## The band gap of Al2InAsP2 (P3m1) as a function of shear strain between [1-100] and [11-20]

Calculations with PBE+D3(BJ), run in GPAW, were set up to find the shear strain between [1-100] and [11-20] at which the band gap of Al2InAsP2 (P3m1) reached 0.76 eV, give or take 0.01 eV. The atomic positions and cells came from an earlier relaxation with PBE. Only a fixed set of settings was available for the simulations: 0, +1.12, +2.25 and +3.38 %.

At 0 %, the starting point, the result was 0.82 eV. Since the first run, at one end of the settings, had landed too high, the remaining candidates all lay on one side of it. The calculation at +2.25 % followed and returned 0.69 eV. A linear estimate from the last two runs put the target near +1.0 %, so the run was made at +1.12 %, the closest setting available. It gave 0.76 eV. With that, the target of 0.76 eV was met, and the search stopped.